Using GPAW 26.7.0 with r2SCAN+D3(BJ), several runs were made to find the biaxial strain in the (0001) plane at which SrGaSiH (P3m1) has a strain normal to the plane of -0.6 %, allowing a difference of 0.1 %. It should be kept in mind that runs are possible only at -2, -1, +1 and +2 %.

Starting at -2 %, the calculated value is 1.4 %.

At this stage the value is too high. Since a crystal that is stretched in a plane usually gets thinner across it, the search moved to +1 %, and the calculation there gave -0.6 %. With this value inside the tolerance, the search is finished.